The aim is to identify, among 9 crystals of space group R-3, a crystal with a band gap of 1.415 eV within 0.200 eV, calculating the band gap of one candidate after another with LDA in SIESTA. Before these calculations, each structure was relaxed with PBEsol. For each candidate, the table gives the mean atomic mass, which is known in advance.

| candidate | mean atomic mass (u) |
|---|---|
| BaSc2FeO6 | 37.91 |
| MgSnB2O6 | 26.06 |
| SrSnB2O6 | 32.39 |
| MnBO3 | 22.75 |
| CaSnB2O6 | 27.64 |
| TaNbAg2O6 | 58.56 |
| TiZnO3 | 32.25 |
| LiNbO3 | 29.57 |
| Pt2Bi3Sb | 189.81 |

Earlier results for crystals of space group R-3 show that those with a higher mean atomic mass mostly have a smaller band gap, and this guides the choice of candidates.

First to be calculated is MgSnB2O6, which comes out at 3.717 eV. Since the result lies above the target, the next candidate should have a higher mean atomic mass. The crystal TaNbAg2O6, with 58.56 u, gives 1.309 eV. With this the result falls inside the tolerance, which identifies the crystal that was looked for.